At which biaxial strain in the (001) plane does the band gap of K2MnF4 (I4/mmm) come to 2.077 eV, within 0.004 eV? The question was answered with PBEsol calculations carried out in VASP 6.6.1. Runs are available at -1, -0.5, 0, +0.5 and +1 % and at no other settings, which means the setting in question can only be one of these.

A first calculation at 0 % yields 2.086 eV. Being too high, this value calls for a second run to settle the direction, made at -1 % and giving 2.131 eV. The last step went the wrong way, so the next run is placed on the other side, at +0.5 %, and gives 2.066 eV. Here the search stops short of success: the target 2.077 eV lies between the results for 0 % and +0.5 %, with no setting in between, and neither result is within the tolerance. The closer one is 0 %, at 2.086 eV, and linear interpolation suggests about +0.22 %.